### Among crystals of three elements, a crystal with the wanted minimum direct gap

One candidate at a time, revPBE calculations in GPAW give the minimum direct gap of 11 crystals of three elements, with the aim of reaching 0.730 eV within 0.100 eV. All structures used here had first been relaxed with PBE. The mean atomic mass of each candidate is already known and is listed below.

```
candidate                  mean atomic mass (u)
Lu2Si2O7 (C2/m)                            47.1
Ga3InO6 (R3)                               42.0
ZrSi5N8 (Pm)                               24.6
K2BrCl (P4/mmm)                            48.4
MgCd2Se3 (P6_3mc)                          81.0
ZnPtSe2 (C2/m)                            104.6
PbTiO3 (cubic perovskite)                  60.6
CoSbS (P2_13)                              70.9
La3YO6 (R-3)                               60.2
Li7BiO6 (R3)                               25.3
MgPbS2 (I4/mcm)                            73.9
```

Since earlier results for crystals of three elements show that those with a higher mean atomic mass mostly have a smaller minimum direct gap, the mean atomic mass of each candidate offered a guide to where its minimum direct gap would lie.

The first candidate is PbTiO3, and its minimum direct gap comes out as 1.670 eV.

The result is too high. Turning to a higher mean atomic mass, the next candidate is MgPbS2 (73.9 u), which gives 0.167 eV.

According to a straight line through the last two results, a mean atomic mass of about 68.9 u should meet the target. The closest of the remaining crystals is CoSbS, with 70.9 u, which gives 0.769 eV.

The target is reached with CoSbS, at 0.769 eV. In total, three runs were made.